Which of 15 crystals of four elements has an effective electron mass of 0.214 mₑ, within 0.020 mₑ? Runs with PBE in GPAW test one candidate at a time. For each candidate, earlier calculations provide the minimum direct gap. These values are listed below.

```
candidate           minimum direct gap (eV)
TaNbH2O6 (R3)                         2.951
SiGeSnS6 (Cc)                         1.856
RbMg2AsS (I-4m2)                      0.961
Ba2LaTaO6 (R-3)                       3.754
CaZnPI (R3m)                          1.684
Al2GaPN2 (Cm)                         0.315
SrAgSeCl (P4/nmm)                     1.070
AlCuNCl (P3m1)                        1.973
LaTiBiO6 (P312)                       1.918
SrHf2PbO6 (I4mm)                      3.609
Mg2ZrGeO6 (R3)                        3.888
Li2Ag2BrCl3 (Pmm2)                    2.459
Cs2NaLaF6 (Fm-3m)                     6.686
K2SrSnCl6 (P4/mmm)                    1.704
BeCd3Te2Se2 (P3m1)                    0.428
```

Guide for the search: in earlier results for crystals of four elements, the effective electron mass is mostly larger where the minimum direct gap is larger.

Start with Cs2NaLaF6. The run gives 0.475 mₑ. Above the target. Next candidate: Mg2ZrGeO6, with a smaller minimum direct gap of 3.888 eV. Result: 0.537 mₑ. The result for Mg2ZrGeO6 moved away from the target. This goes against the rule of thumb. So the minimum direct gap is not all that counts. The search goes on. Since the value is too high, the next candidate should have a smaller minimum direct gap. We take SrAgSeCl, with 1.070 eV, which gives 0.225 mₑ. It meets the target of 0.214 mₑ within the tolerance. The search stops after three runs.